Cd5TeSe2S2 (I-4m2): adjusting strain along [001] under uniaxial stress to obtain a required band gap

This brief records a search for the strain along [001] under uniaxial stress that brings the band gap of Cd5TeSe2S2 (I-4m2) to 1.61 eV, to within 0.01 eV, using r2SCANh as implemented in the unnamed plane-wave code. All calculations start from geometries previously relaxed with PBEsol. Only the settings -4.5, -3, -1.5 and 0 % are accessible to the calculations.

A first calculation is made at 0 %, with the result 1.50 eV. An extreme setting was used for the first run, and the resulting value fell short of the target. The remaining settings all lie on one side of it. Of these, -1.5 % came next and gave 1.55 eV. The straight line through the previous two results meets the target at about -3.3 %. Taking the nearest available setting, -3 %, the value obtained is 1.60 eV. This lies within the tolerance, and the search ends here.